Calculations with PBE in VASP 6.6.1 were made for one candidate after another, to find among 12 crystals that contain molybdenum one with a mean nearest-neighbour distance of 2.617 Å within 0.020 Å.

Each candidate was listed with its mean atomic mass, which was known beforehand.

| candidate | mean atomic mass (u) |
|---|---|
| CsLiMoO4 (I-4) | 42.83 |
| TiWMoC2 (R3m) | 70.34 |
| TiMoP2 (Imm2) | 51.44 |
| Co3Pt2Mo5 (P4/mmm) | 104.67 |
| MgCdWMoO8 (P2) | 45.37 |
| Nb5MoAs3C3 (P3m1) | 68.44 |
| TiVMoN3 (P3m1) | 39.46 |
| ZrMoGe2 (R-3m) | 83.11 |
| ZrHfMoN3 (P3m1) | 67.95 |
| Cs2LiMoF6 (Fm-3m) | 48.27 |
| W2Mo5N7 (P-6m2) | 67.53 |
| Ir2MoB4 (Immm) | 74.80 |

For crystals that contain molybdenum, earlier results showed that the mean nearest-neighbour distance was mostly larger where the mean atomic mass was higher. The search made use of this.

TiVMoN3 was calculated first and gave 2.093 Å.

The value lay below the target. ZrMoGe2, with a higher mean atomic mass of 83.11 u, was calculated next and gave 2.619 Å.

The result matched the target of 2.617 Å within the tolerance, so this crystal was the one sought.